The effective hole mass of 13 crystals of four elements is computed candidate by candidate at the LDA level in GPAW 26.7.0 until a value of 1.287 mₑ within 0.090 mₑ is obtained. All calculations were carried out on structures previously relaxed with PBEsol.

Below, the candidates are given with the band gap known from earlier calculations.

| candidate | structure | band gap (eV) |
|---|---|---|
| MgZnGe2O4 | Pm | 1.68 |
| MgZn3Cd2O6 | R3 | 0.62 |
| Ba2MgI2Cl4 | I4/mmm | 3.37 |
| Al3Ga2InP6 | Cm | 1.33 |
| AlGaIn2O6 | Cm | 1.41 |
| Nb2Sn2Pb4O13 | Imm2 | 1.39 |
| AlGa2As2P | Imm2 | 1.17 |
| AlGa2BN4 | Pm | 3.05 |
| SiGe4SnN8 | R3m | 1.97 |
| YAgTeS | R3m | 1.00 |
| KYTi2O6 | P4/mmm | 1.58 |
| Sc2AlGaS6 | R3 | 1.38 |
| Cs2AgBiBr6 | Fm-3m | 1.01 |

Candidates are selected on the basis that, for crystals of four elements, earlier results mostly link a larger band gap with a larger effective hole mass.

For MgZn3Cd2O6, chosen as the starting candidate, the effective hole mass is found to be 0.412 mₑ.

A larger band gap is sought next because the value is too low, and AlGa2As2P, with a band gap of 1.17 eV, gives 0.162 mₑ.

This result for AlGa2As2P runs counter to the rule of thumb, so the band gap cannot be the sole determining factor. The search continues with the remaining candidates. A larger band gap is sought next because the value is too low, and SiGe4SnN8, with a band gap of 1.97 eV, gives 0.820 mₑ.

Since this result is too low, a crystal with a larger band gap is selected next: AlGa2BN4, with 3.05 eV, which gives 0.622 mₑ.

Contrary to expectation, the result for AlGa2BN4 departs further from the target. The band gap thus provides only a partial guide, and the search goes on. As the result is too low, Ba2MgI2Cl4 is calculated next, its band gap of 3.37 eV being larger. It yields 1.229 mₑ.

The target of 1.287 mₑ is thus met by this crystal, and no further candidates were examined.